### Finding the strain along [0001] under uniaxial stress that gives TiS2 (CdI2 type) the uniaxial stress we want

So, for TiS2 (CdI2 type): which strain along [0001] under uniaxial stress brings its uniaxial stress to 0.764 GPa, to within 0.090 GPa? We'll work it out with r2SCAN+D3(BJ), using GPAW 26.7.0. The runs are limited to -2, -1, +1 and +2 %, with nothing in between.

At +1 %, the result is 0.446 GPa. The value so far is too low, and we know that more stretching needs more tensile stress. That points us to +2 %, which gives 0.823 GPa. So we're within the tolerance, and that ends the search.